This section follows a search through 13 crystals that contain calcium for a density of 8.35 g/cm³, with a tolerance of 0.20 g/cm³, where each candidate was calculated in turn with r2SCAN in the unnamed plane-wave code.

For every candidate, the table below gives the mean atomic mass, which was known beforehand.

| candidate | structure | mean atomic mass (u) |
|---|---|---|
| CaHgCl3 | R3c | 69.4 |
| CaZn2Sb2 | P-3m1 | 82.9 |
| Ca4BiSbO | I4mm | 72.4 |
| Ca2Cd3As3 | P4mm | 80.3 |
| Ca2ZnTe3 | P6_322 | 88.1 |
| BaCaPb4 | Pnma | 167.7 |
| CaLi2Mn3O8 | R-3m | 24.8 |
| BaCaHf2O6 | Amm2 | 63.0 |
| BaCaWPbO6 | I-4 | 66.4 |
| Ca2SF2 | P-3m1 | 30.0 |
| Ca3ZrAs2C | P-6m2 | 53.3 |
| SrCaLiPt | Cm | 82.4 |
| CaGeCO | P3m1 | 35.2 |

For crystals that contain calcium, previous results indicate that the density is mostly higher when the mean atomic mass is higher, and the search made use of this.

For Ca2ZnTe3, the first candidate, the calculated density is 4.87 g/cm³.

As the result falls short of the target, BaCaPb4, with a higher mean atomic mass of 167.7 u, is calculated next and gives 8.21 g/cm³.

This is the crystal the search was looking for, so no further candidates were examined.